**Screening crystals that contain carbon for a target mean nearest-neighbour distance**

Search among 15 crystals that contain carbon for a mean nearest-neighbour distance of 2.82 Å, within 0.04 Å. Method: PBE in Quantum ESPRESSO 7.5, one candidate per run.

For each candidate the mean atomic mass is known in advance:

| candidate | structure | mean atomic mass (u) |
|---|---|---|
| LiGaC | P6_3/mmc | 29.6 |
| La3PbC | Pm-3m | 127.2 |
| Ta3Al4C6 | R-3m | 55.6 |
| MoSiC2 | R3m | 37.0 |
| Ge3C | R3m | 57.5 |
| TaNb2AlCN3 | Pmm2 | 56.0 |
| Al2CO | P-6m2 | 20.5 |
| Hf5CN4 | I4/m | 96.0 |
| TaNbPC | P-6m2 | 79.2 |
| NaCNO | R3m | 16.3 |
| Sc3InC | Pm-3m | 52.3 |
| GeCO4 | Cc | 24.8 |
| Ti2NbCN2 | P-3m1 | 38.1 |
| Ta2NbCN2 | P3m1 | 82.5 |
| VInSnC | P3m1 | 74.1 |

For crystals that contain carbon, earlier results indicate that mean atomic masses and mean nearest-neighbour distances mostly rise together. Candidates are chosen accordingly.

First candidate: Ta3Al4C6. Its mean nearest-neighbour distance is 2.07 Å. Below target. La3PbC, whose mean atomic mass is higher at 127.2 u, gives 2.84 Å. This crystal matches the target of 2.82 Å. The search ends after two runs.